Which share of Au replaced by Ni gives AuSn (NiAs type) a volume per atom of 22.3 Å³, to a tolerance of 0.3 Å³? Runs with PBEsol in the unnamed plane-wave code settle the question. Runs can be performed only at 0, 16.7, 50, 83.3 and 100 %.

The initial run is made at 100 % and gives 16.8 Å³. The search began at the end of the range. That first value was too low. So the remaining settings all lie on one side. Next comes 83.3 %, which gives 17.6 Å³. The previous step moved towards the target without reaching it. Continuing to 16.7 % yields 21.5 Å³. From the last two runs, a linear estimate puts the target at about 3 %. At 0 %, the nearest setting to this, the result is 22.5 Å³. This falls within the tolerance of the target, so the search ends.